## Pressure and the density of Cs2CuBiCl6 (Fm-3m)

The question addressed here is at which pressure the density of Cs2CuBiCl6 (Fm-3m) comes to 4.9 g/cm³, allowing a deviation of 0.1 g/cm³. Calculations with PBEsol, run in GPAW, are used to answer it. Because runs are possible only at 0, 2, 4 and 8 GPa, any setting outside this list lies beyond what the data set can address.

The first run, at 8 GPa, gives 5.2 g/cm³. The value so far was too high, and since pressure raises the density, the search moved to 4 GPa, which gave 4.9 g/cm³. The result falls within the tolerance around the target 4.9 g/cm³, which ended the search after two runs.